Suppose we need a formation energy of -0.77 eV/atom, within 0.03 eV/atom, and have 16 crystals that contain aluminium to choose from. Using LDA in CP2K 2026.2, we calculate the formation energy of one candidate after another. Here is the mean nearest-neighbour distance of each candidate, as found in earlier calculations.

```
candidate       structure  mean nearest-neighbour distance (Å)
Al2GaAs2P           I-4m2                               2.3988
AlCuI3Br               Cm                               2.6351
Al2O3                 R3m                               1.8482
Al2GaCd3Bi3Te3         Cm                               2.6977
AlGa2InP4           P-42m                               2.3739
Al5InP6              C222                               2.3635
Al2Ga3InP3N3         P31m                               2.0646
Al4As3P                Cc                               2.3950
Al2CuAg              P4mm                               2.6349
Al4SbAsP2            Pmm2                               2.4149
Al3B3AsN5              Cm                               1.5982
AlBiSb2Te6            R3m                               2.9595
AlGa3Bi3N            Pmm2                               2.4537
Al2Ga2AsN3             Pm                               1.9629
Al3B3SbN5            Amm2                               1.6219
Al2Sb2AsP3           P3m1                               2.4621
```

In earlier results for crystals that contain aluminium, the formation energy mostly rises with the mean nearest-neighbour distance, so a larger mean nearest-neighbour distance points to a higher formation energy. This guides our choice.

First comes Al2O3: -3.28 eV/atom.

Since the value is too low, the next candidate has a larger mean nearest-neighbour distance: AlBiSb2Te6 with 2.9595 Å, giving -0.19 eV/atom.

Fitting a straight line to the last two points suggests a mean nearest-neighbour distance of about 2.7509 Å. The candidate closest to that is Al2GaCd3Bi3Te3 (2.6977 Å): -0.18 eV/atom.

Al2GaCd3Bi3Te3 does not follow the rule of thumb, since its result is further from the target. So mean nearest-neighbour distance is only a rough guide, and the search continues. Since the value is too high, the next candidate has a smaller mean nearest-neighbour distance: Al2GaAs2P with 2.3988 Å, giving -0.48 eV/atom.

A straight line through the last two results puts the target at a mean nearest-neighbour distance of about 2.1099 Å. Of the crystals left, Al2Ga3InP3N3 (2.0646 Å) comes nearest, and it gives -0.57 eV/atom.

Too high. We pick a crystal with a smaller mean nearest-neighbour distance, Al2Ga2AsN3 (1.9629 Å), and get -0.76 eV/atom.

This is the crystal we were looking for.